## Pt2Si (I4/mmm): the Fermi velocity as a function of the biaxial strain in the (001) plane

The aim is to find the biaxial strain in the (001) plane at which Pt2Si (I4/mmm) has a Fermi velocity of 9.97 ×10⁵ m/s, to within 0.10 ×10⁵ m/s. Each run uses PBEsol in Quantum ESPRESSO 7.5. Calculations are available only at -1, -0.5, 0, +0.5 and +1 %.

At 0 %, the starting point, the result is 10.49 ×10⁵ m/s. The value is above the target, but the direction of change is not yet known. At −0.5 %, a second run gives 10.82 ×10⁵ m/s.

A straight line through the last two runs reaches the target at about +0.79 %. The nearest available setting is +1 %, which gives 9.11 ×10⁵ m/s. The target is bracketed by the runs at 0 % and +1 %. The run at +0.5 %, which lies between them, gives 10.00 ×10⁵ m/s. With the target at 9.97 ×10⁵ m/s, the result falls within the tolerance. The search therefore stops.